## Matching a desired formation energy within crystals of space group P2 that contain oxygen

Among 11 crystals of space group P2 that contain oxygen, we seek one with a formation energy of -2.7486 eV/atom to within 0.0400 eV/atom, calculating the formation energy with r2SCAN in VASP 6.6.1 for one candidate at a time. The candidates are listed below together with their mean nearest-neighbour distance, as obtained in earlier calculations.

| candidate | mean nearest-neighbour distance (Å) |
|---|---|
| HfTiSi2O8 | 1.8083 |
| NbSiGeO6 | 1.6871 |
| Nb2GaInO8 | 1.9354 |
| HfSi2GeO8 | 1.8118 |
| YScTa2O8 | 1.9676 |
| HfSiGeO6 | 1.6894 |
| HfTiNbMoO8 | 1.9716 |
| Zr2HfTiO8 | 2.0071 |
| LuTa2AlO8 | 1.9338 |
| Hf3SnO8 | 2.0303 |
| ZrHfSi2O8 | 1.8077 |

Earlier results for crystals of space group P2 that contain oxygen indicate that those with a larger mean nearest-neighbour distance mostly have a lower formation energy, and this trend guides the choice of candidates. The first candidate, ZrHfSi2O8, gives a formation energy of -3.1772 eV/atom. The result is below the target, so NbSiGeO6, with a smaller mean nearest-neighbour distance of 1.6871 Å, is calculated next and gives -2.3378 eV/atom. Since the result lies above the target, the next candidate should have a larger mean nearest-neighbour distance. The choice is HfSiGeO6 (1.6894 Å), giving -2.7739 eV/atom. As this matches the target within the tolerance, the crystal sought has been found and the search terminates.